I search for the biaxial strain in the (001) plane that gives GaAlAs2 (P-4m2) a mean nearest-neighbour distance of 2.4921 Å, within 0.0020 Å. The runs use PBE in VASP. I can run the calculations at -2, -1, 0, +1 and +2 % and at no other settings.

The first result, at 0 %, is 2.4831 Å.

So far the value comes out too low. I choose +2 % next because stretching a crystal usually moves its atoms apart, and it gives 2.5008 Å.

The linear estimate from the last two runs puts the target at about +1.0 %. At +1 %, the closest setting I can use, the value is 2.4919 Å.

It falls within the tolerance, which ends the search after three runs.